**Searching over biaxial strain in the (001) plane for a target effective hole mass in BaZnSeO (Pm)**

The aim here is to find the biaxial strain in the (001) plane that gives BaZnSeO (Pm) an effective hole mass of 0.652 mₑ, within 0.007 mₑ. I ran the calculations with PBE in VASP 6.6.1. The available settings are -3, -1.5, 0, +1.5 and +3 %. No runs are possible between or beyond these values.

I began with a run at −3 % and got 0.569 mₑ. The first run, made at the limit of the available settings, produced a value that was too low. All remaining candidates therefore lay on one side of it, and of these I took 0 %, which gave 0.626 mₑ. Following a straight line through the last two runs leads to about +1.4 %. The nearest available setting, +1.5 %, gave 0.655 mₑ. Since this lies within the tolerance, no further runs were needed. The search took three runs in total.